Among 8 crystals that contain potassium, a minimum direct gap of 1.9 eV, within 0.1 eV, is sought. Each candidate is calculated in turn with WC in GPAW. Values of the volume per atom, taken from earlier calculations, are listed for all candidates.

| candidate | volume per atom (Å³) |
|---|---|
| KMgSb (P4/nmm) | 31.18 |
| Rb2KScF6 (Fm-3m) | 18.34 |
| KCaBi (P4/nmm) | 39.93 |
| KMgAs (P4/nmm) | 26.44 |
| K2Se (antifluorite) | 36.82 |
| Rb2KBiF6 (Fm-3m) | 21.46 |
| KMgBi (P4/nmm) | 33.06 |
| KMgP (P4/nmm) | 24.53 |

Earlier results for crystals that contain potassium show that a larger volume per atom mostly goes with a smaller minimum direct gap. This guides the choice of candidates.

For KMgSb, the first candidate, the minimum direct gap is 1.4 eV.

The result lies below the target, so KMgAs is tried next, as its volume per atom is smaller (26.44 Å³). It gives 1.3 eV.

KMgAs gives a result further from the target, contrary to the rule of thumb. So more than volume per atom matters. Since we fell short, the next choice is KMgP, with a smaller volume per atom of 24.53 Å³. Its result is 1.8 eV.

This is within the tolerance, and the search stops at this crystal after three runs.